# Locating a crystal with a set minimum direct gap among crystals that contain tin

Task: find which of 8 crystals that contain tin has a minimum direct gap of 2.4 eV, within 0.1 eV. The minimum direct gap is calculated for one candidate at a time with SCAN in GPAW. The crystal structures were relaxed with LDA beforehand. The mean atomic mass is already known for all candidates and is listed as follows.

| candidate | structure | mean atomic mass (u) |
|---|---|---|
| Li2SnBiAsS6 | P3 | 55.4 |
| Si2Ge3Sn | Imm2 | 65.5 |
| RbKSn2O3 | R-3m | 58.6 |
| ScTaSn2O6 | P4/mmm | 55.9 |
| Tl2SnBiAsS6 | P3 | 91.2 |
| Zr2SnPbO6 | Pmm2 | 60.4 |
| ZrSnO3 | cubic perovskite | 51.6 |
| SnO2 | fluorite | 50.2 |

In earlier results for crystals that contain tin, mean atomic masses and minimum direct gaps mostly moved in opposite directions: a higher mean atomic mass, a smaller minimum direct gap. This trend guides the selection here. Li2SnBiAsS6 is calculated first and gives 1.5 eV. The result is too low. SnO2, with a lower mean atomic mass (50.2 u), follows and gives 2.4 eV. This is the crystal that was looked for, and the search ends.